Finding the biaxial strain in the (0001) plane at which SnS2 (CdI2 type) reaches a given band gap

The problem is to find the biaxial strain in the (0001) plane at which the band gap of SnS2 (CdI2 type) reaches 1.949 eV, within 0.020 eV. Calculations with G0W0@PBE in VASP 6.6.1 are used to answer it. All structures entered the calculations in the form obtained from an earlier relaxation with PBE+D3(BJ). Only the settings -1.6, -0.8, 0, +0.8 and +1.6 % may be used for runs. Intermediate values are not accessible.

Starting at +0.8 %, we obtain 1.851 eV. The result lies below the target. To learn in which direction to move, we make a second run at 0 % and obtain 1.958 eV. The result therefore meets the target within the tolerance. In total, two runs were needed. If the value is taken to vary linearly between the runs, the target of 1.949 eV itself corresponds to about +0.067 %.